Finding the pressure that gives AlN (wurtzite) the lattice parameter c we want

So, for AlN (wurtzite): which pressure brings its lattice parameter c to 4.929 Å, to within 0.003 Å? We'll work it out with PBEsol, using VASP. Keep in mind that the choices are 0, 1.5, 3, 4.5 and 6 GPa. We can't do a run at any other setting.

First try: 0 GPa, which gives 4.984 Å. The value so far is too high, and we know that pressure usually shortens the lattice parameters. That points us to 1.5 GPa, which gives 4.970 Å. A linear estimate based on the last two runs says about 5.9 GPa. The nearest setting we have is 6 GPa, giving 4.930 Å. That's within the tolerance of the target, so we can stop here.

Putting all of those runs in one place, in order, gives the following table.

```
pressure (GPa)  c (Å)
0               4.984
1.5             4.970
6               4.930
```